Share of Sr replaced by Ba as a control on the band gap of SrZrO3 (Pnma)

Goal: a band gap of 5.948 eV for SrZrO3 (Pnma), within 0.030 eV, by choice of share of Sr replaced by Ba. The runs are done with PBEsol0 in VASP. These calculations start from structures relaxed with PBE. Only the settings 0, 25, 50, 75 and 100 % are available for runs.

We start at 50 % and obtain 5.733 eV.

This is too low, and one run does not show which way to go. A second run at 25 % gives 5.766 eV.

The step helped but was too small. At 0 % the result is 5.948 eV.

The deviation from the target of 5.948 eV is within the tolerance, so no further runs are needed.